### Which of the films that contain aluminium reaches a target band gap

Using r2SCAN in VASP, we calculate the band gap of 12 films that contain aluminium one after another until one reaches 0.6 eV within 0.1 eV.

Earlier calculations report the mean nearest-neighbour distance of all candidates, and the table below summarises these values.

| candidate | crystal structure | film | mean nearest-neighbour distance (Å) |
|---|---|---|---|
| HfAl(110) | Cmcm | 12.3 Å | 2.73 |
| Al3AsPN(010) | Imm2 | 7.4 Å | 2.11 |
| MgAl2Cu(001) | Cmcm | 7.0 Å | 2.47 |
| TiAl(101) | P4/mmm | 4.6 Å | 2.76 |
| AlGaInAs3(11-20) | P3m1 | 4.2 Å | 2.43 |
| ScAl2GaO6(10-10) | P-3m1 | 5.4 Å | 1.85 |
| AlMoB(001) | Cmcm | 7.7 Å | 2.15 |
| Al3Ga2As5(11-20) | R3m | 6.0 Å | 2.44 |
| Al2GaIn2P5(11-20) | R3m | 6.0 Å | 2.37 |
| Al2PN(100) | P-4m2 | 12.4 Å | 2.04 |
| Al2SbN(110) | – | 9 Å, N at the surface | 2.15 |
| AlCuS2(110) | I-42d | 7.4 Å | 2.21 |

For films that contain aluminium, earlier results link a larger mean nearest-neighbour distance to a smaller band gap in most cases, which directs the search.

The first candidate, AlGaInAs3(11-20), gives 2.0 eV. Since the result is too high, the next candidate has a larger mean nearest-neighbour distance. For TiAl(101) (2.76 Å), we obtain 0.0 eV. The straight line through the last two results meets the target at a mean nearest-neighbour distance of about 2.66 Å, so HfAl(110), with 2.73 Å, comes next. It gives 0.0 eV. To bring the value up, we select MgAl2Cu(001), whose mean nearest-neighbour distance of 2.47 Å is smaller, and obtain 0.0 eV. This is too low, so we turn to a crystal with a smaller mean nearest-neighbour distance: Al3Ga2As5(11-20), with 2.44 Å, gives 0.6 eV. This crystal is the one sought, and the search ends.